# Finding the share of Ca replaced by Pb that gives CaF2 (fluorite) a chosen mean nearest-neighbour distance

At which share of Ca replaced by Pb does the mean nearest-neighbour distance of CaF2 (fluorite) come to 2.601 Å, within 0.010 Å? We determine this with optPBE-vdW in VASP. Calculations are possible at 0, 25, 50, 75 and 100 % and at no intermediate or further settings.

We start at 75 % and obtain 2.478 Å. Since the result is too low and one run does not fix the direction, a second run follows at 25 %. It gives 2.424 Å. We reverse direction and run at 100 %, since the last step leads away from the target. This yields 2.597 Å. The value falls within the tolerance, and the search concludes here.

For reference, the table below collects every run from the preceding paragraphs in chronological order.

```
share replaced (%)  mean nearest-neighbour distance (Å)
75                                                2.478
25                                                2.424
100                                               2.597
```